Matching a wanted density within crystals of four elements

The 11 crystals of four elements are searched for a density of 5.25 g/cm³, within 0.20 g/cm³, by calculating one candidate at a time with PBE in VASP.

Known mean atomic mass of the candidates:

\begin{tabular}{lr}
\hline
candidate & mean atomic mass (u) \\
\hline
Bi4AsBrO4 (C2/m) & 105 \\
AlW6SiC4 (P-6m2) & 101 \\
Sr2GaAgO4 (P4/mmm) & 52 \\
Sc2AlInN4 (C2/m) & 36 \\
La2MgMoO6 (R-3) & 49 \\
Mg2Al3GaO8 (C2/m) & 23 \\
LaYRh6Sn4 (P6/mmm) & 110 \\
Ga2InCuO4 (P-6m2) & 48 \\
Nd2VCrO6 (P4/mmm) & 49 \\
Ba2SrHf3O9 (P-3m1) & 69 \\
La2YSc3O9 (P-3m1) & 43 \\
\hline
\end{tabular}

For crystals of four elements, earlier results link a higher mean atomic mass mostly to a higher density. The search uses this to choose candidates.

The first candidate is Bi4AsBrO4, with a density of 8.72 g/cm³. This is too high, so a crystal with a lower mean atomic mass comes next: Ba2SrHf3O9, with 69 u. It gives 7.89 g/cm³. Since the value is too high, the search moves to a lower mean atomic mass: La2YSc3O9 (43 u), giving 5.27 g/cm³. This crystal meets the target 5.25 g/cm³ within the tolerance and ends the search after three runs.